### MgF2 (rutile): volume per atom against biaxial strain in the (110) plane

Target: volume per atom of MgF2 (rutile) at 10.94 Å³ ± 0.03 Å³. Variable: biaxial strain in the (110) plane. Method TM, program VASP 6.6.1. Runs are available only at 0, +1, +2 and +3 %.

Initial setting 0 %, result 10.75 Å³. +1 % was chosen next because stretching a crystal usually gives it more volume and the value so far is too low. It gives 10.93 Å³. This is within the tolerance around the target of 10.94 Å³, so the search ends here after two runs.